At which biaxial strain in the (001) plane does GeSnPbC (P-4m2) have a mean nearest-neighbour distance of 2.4308 Å, within 0.0010 Å? This is determined with PBE calculations in VASP. The available settings are limited to -2.4, -1.6, -0.8 and 0 %. No other values can be run.

The search begins at 0 %, with a result of 2.4455 Å.

Stretching a crystal usually moves its atoms apart. As the value is too high, -0.8 % is the next setting to try. It gives 2.4400 Å.

From a straight line through the last two points, the target lies near -2.14 %. At -2.4 %, the nearest setting, the result is 2.4282 Å.

The target lies between the results at -2.4 % and -0.8 %. The next run, at -1.6 %, gives 2.4341 Å.

Look at -2.4 % and -1.6 %. No other setting lies between them. The target of 2.4308 Å falls between their results. But both results miss the tolerance. So the search ends with -2.4 % as the closest, at 2.4282 Å. Drawing a straight line between the two results gives about -2.05 %.